## Finding the share of Ba replaced by Sr that gives BaO2 (I4/mmm) a chosen mean nearest-neighbour distance

At what share of Ba replaced by Sr does the mean nearest-neighbour distance of BaO2 (I4/mmm) reach 1.8685 Å, to within 0.0020 Å? We answer this with calculations using SevenNet-l3i5+D3(BJ) in SevenNet. We can carry out runs at 0, 25, 50, 75 and 100 % and at no other settings.

Our first calculation is made at 0 %. It gives 1.8985 Å. Starting at an end of the range gave a value that was too high. That leaves a single direction to search in, and the next choice is 25 %. It yields 1.8898 Å. By a straight-line estimate from the two latest runs, we need about 86 %. The closest setting is 75 %, which gives 1.8679 Å. That is close enough to the target of 1.8685 Å, so we stop.